Search over strain along a shortest lattice vector under uniaxial stress for GeSe (single layer), target electron affinity 3.485 eV within 0.008 eV, using PBEsol in Quantum ESPRESSO 7.5. Choice of setting is restricted to 0, +0.8, +1.6 and +2.4 %.

First run at 0 %: 3.447 eV. Since the first run already sat at an end of the range and came out too low, the search can only move the other way. +1.6 % gives 3.547 eV. A straight line through the last two results points to about +0.61 %. +0.8 % is the nearest setting and gives 3.483 eV. This is within tolerance, and the search ends after three runs.

The runs described above are listed below in the order they were made.

<table>
<tr><th>strain (%)</th><th>electron affinity (eV)</th></tr>
<tr><td>0</td><td>3.447</td></tr>
<tr><td>1.6</td><td>3.547</td></tr>
<tr><td>0.8</td><td>3.483</td></tr>
</table>